It is to be determined at which strain along [001] under uniaxial stress the mean nearest-neighbour distance of Al2GaInP4 (P-42m) is 2.3888 Å, with a tolerance of 0.0004 Å. PET-OMAD-S calculations in UPET are used for this. Only the settings -3.6, -2.4, -1.2 and 0 % are available for the runs.

A first run was made at 0 %, giving 2.3915 Å. With the value so far being too high, the search is moved towards -1.2 %, because stretching a crystal usually moves its atoms apart. This run gives 2.3886 Å.

As the target is reached within the tolerance, the search is stopped. Two runs were made in all. By interpolation between the runs, a value of exactly 2.3888 Å is expected at about -1.12 %.